## Which share of In replaced by Ga gives In2AsP (Pmn2_1) the wanted lattice parameter c

I looked for the share of In replaced by Ga that brings the lattice parameter c of In2AsP (Pmn2_1) to 6.5900 Å, within 0.0200 Å, using PET-OMAD-S in UPET 0.3.1 and trying one setting after another. Runs are possible only at 0, 25, 50, 75 and 100 %, so that is the set of settings to choose from.

At 0 %, the first calculation came out at 6.9332 Å. Because the run at the end of the range already gave too high a value, the remaining candidates all lay on one side of it. Of those, 25 % was next, and it gave 6.8037 Å. On a straight line through the previous two points the target falls at about 66 %. Taking the nearest setting, 75 %, gave 6.5862 Å. Since this lies within the tolerance, the search was complete after three runs.